Target product of resistivity and mean free path for Ir (fcc): search over biaxial strain in the (001) plane

At which biaxial strain in the (001) plane does the product of resistivity and mean free path of Ir (fcc) come to 3.81 ×10⁻¹⁶ Ω m², within 0.01 ×10⁻¹⁶ Ω m²? Calculations with r2SCAN in the unnamed plane-wave code are used to answer this. Calculations are available only at the following settings: -3, -1.5, 0, +1.5 and +3 %.

Starting at 0 %, the calculation returns 3.75 ×10⁻¹⁶ Ω m². This is below the target, and a single run does not show which way to go, so a second run is made at -3 %. It gives 3.60 ×10⁻¹⁶ Ω m². Linear estimation from the last two runs places the target near +1.2 %. The closest available setting, +1.5 %, gives 3.79 ×10⁻¹⁶ Ω m². Moving further in the same direction, the next run at +3 % gives 3.81 ×10⁻¹⁶ Ω m², since the last step was not sufficient. The result agrees with the target of 3.81 ×10⁻¹⁶ Ω m² within the tolerance, so no further runs were made.